To find which of 9 crystals that contain sulfur reaches a volume per atom of 22.7 Å³ within 0.5 Å³, the candidates are calculated one by one with r2SCAN in the unnamed code.

For all candidates, the known mean atomic mass is given in the following table.

```
candidate          structure  mean atomic mass (u)
CdSO4                   Cmcm                 34.74
SiS2                  rutile                 30.74
CaSO4                   Cmcm                 22.69
Ba2ZrTiS6              Fm-3m                 60.61
Pb6Te3SeS2              Pmmm                147.42
SO3                     Pnma                 20.01
PbS                CsCl type                119.63
Zn6SeS5                 P31m                 52.63
TiPbS3      cubic perovskite                 70.25
```

Within crystals that contain sulfur, earlier results show that the volume per atom is mostly larger where the mean atomic mass is higher. This tendency guides the selection.

A first calculation for CdSO4 yields 12.2 Å³.

Too low a result points to a higher mean atomic mass, and PbS, at 119.63 u, is calculated next, yielding 24.0 Å³.

Since the value is too high, a crystal with a lower mean atomic mass is chosen next. This is Ba2ZrTiS6, with 60.61 u, and it gives 23.9 Å³.

The result is too high, so the next candidate should have a lower mean atomic mass: Zn6SeS5, at 52.63 u, which gives 20.1 Å³.

Taken together, the four runs narrow the expected mean atomic mass of the wanted crystal to the range between 52.63 u and 60.61 u, with 22.7 Å³ as the aim. None of the candidates not yet tried lies in that range, so the search stops here. The closest value obtained was 23.9 Å³, for Ba2ZrTiS6.